## Finding the strain along [100] under uniaxial stress that gives Ba2ScTaO6 (Pmm2) a wanted band gap

At which strain along [100] under uniaxial stress does the band gap of Ba2ScTaO6 (Pmm2) reach 1.67 eV, within 0.02 eV? To answer this, calculations with r2SCAN in GPAW 26.7.0 are run at several settings. The settings available for the runs are limited to -3, -1.5, 0, +1.5 and +3 %.

The first run, at 0 %, gives 1.77 eV.

So far the value is above the target. To learn which way to go, we make a second run at +3 %, and it returns 1.63 eV.

The linear estimate based on the two most recent runs is about +2.1 %. Since +1.5 % is the nearest setting available, we calculate there and find 1.68 eV.

With this result inside the tolerance, the search stops, having taken three runs in total.